I want to know at what biaxial strain in the (001) plane the minimum direct gap of Zr2HfTiO8 (C222) comes to 2.847 eV, within 0.007 eV, and I determine this from PBEsol calculations run in VASP. The settings open to me are -3, -2, -1 and 0 %. Nothing in between can be run.

At 0 % the result is 2.993 eV. The first run was at the end of the setting range, and its value was too high. With only one direction left, I moved to -2 %, which gave 2.908 eV. A linear estimate from the last two points puts the target near -3.4 %. I ran the closest setting, -3 %, and got 2.851 eV. This value is acceptable, and I stopped the search.